## A target density among crystals of space group P6_3/mmc that contain oxygen

Which of 11 crystals of space group P6_3/mmc that contain oxygen has a density of 4.0 g/cm³? A deviation of up to 0.1 g/cm³ is accepted. The density is computed with SevenNet-0 in SevenNet 0.13.0, for one crystal after another.

The search uses the known mean atomic mass of each candidate, given below.

| candidate | mean atomic mass (u) |
|---|---|
| LaCuO2 | 58.61 |
| YScO3 | 36.37 |
| Sr3BPO3 | 44.08 |
| ScAlCd4O7 | 48.74 |
| Zn2Ga2O5 | 38.91 |
| KGaO2 | 35.20 |
| AlAgO2 | 41.71 |
| LaAuO2 | 91.97 |
| HfPbO3 | 86.74 |
| ScInO3 | 41.55 |
| AlInCd2O5 | 49.62 |

In earlier results for crystals of space group P6_3/mmc that contain oxygen, the mean atomic mass and the density mostly rise together. Candidates with a higher mean atomic mass are therefore expected to have a higher density. This guides the choice. The search starts with Zn2Ga2O5. The result is 5.7 g/cm³. The value is too high. KGaO2 is calculated next, because its mean atomic mass of 35.20 u is lower. The result is 4.0 g/cm³. The target of 4.0 g/cm³ is met by this crystal. The search stops after two runs.